# On the pressure required for a given lattice parameter a of HfTi3Si6Ge2 (P2)

For HfTi3Si6Ge2 (P2), the pressure is sought at which the lattice parameter a comes to 4.80 Å, within 0.01 Å. Each run is a calculation with PBE in VASP 6.6.1. The set of settings at which calculations were possible is limited to 0, 3, 6 and 12 GPa.

The search begins at 0 GPa, where the value obtained is 4.93 Å.

The value obtained so far is too high. Since pressure usually shortens the lattice parameters, the next run uses 3 GPa, which gives 4.89 Å.

A linear estimate from the last two runs places the target near 9.7 GPa. The closest setting that can be used is 12 GPa, and there the value is 4.80 Å.

This value meets the target of 4.80 Å within the tolerance, so no further runs are required.

All of the calculations mentioned in the preceding paragraphs are summarised below in chronological order.

| pressure (GPa) | a (Å) |
|---|---|
| 0 | 4.93 |
| 3 | 4.89 |
| 12 | 4.80 |